**Searching among crystals of space group P-3m1 for a crystal with a chosen mean nearest-neighbour distance**

Which of 13 crystals of space group P-3m1 has a mean nearest-neighbour distance of 2.762 Å, to within 0.030 Å? The mean nearest-neighbour distance is calculated for one candidate after another with MACE-MPA-0 in MACE 0.3.16.

The mean atomic mass is already known for each candidate and is listed below.

\begin{tabular}{lr}
\hline
candidate & mean atomic mass (u) \\
\hline
Fe5CoTe6 & 92.0 \\
CaSi2Ge2 & 48.3 \\
PdIr5 & 177.9 \\
Hf2TaC3 & 95.7 \\
Fe5Pt & 79.1 \\
ZrNb2N3 & 53.2 \\
YbLaAl2O6 & 46.2 \\
In3Rh2 & 110.1 \\
NbMo2 & 94.9 \\
Ga3Ag2 & 85.0 \\
ZrHf2Pb3O9 & 80.9 \\
Na2GaCoO4 & 29.8 \\
SrTiAl2O6 & 28.5 \\
\hline
\end{tabular}

In earlier results for crystals of space group P-3m1, mean atomic mass and mean nearest-neighbour distance mostly rise together: a higher mean atomic mass goes with a larger mean nearest-neighbour distance. This guides the choice. A first calculation on SrTiAl2O6 yields 1.910 Å. Too low. Next is In3Rh2, whose mean atomic mass of 110.1 u is higher, with a result of 2.748 Å. With this result the crystal that was looked for has been found.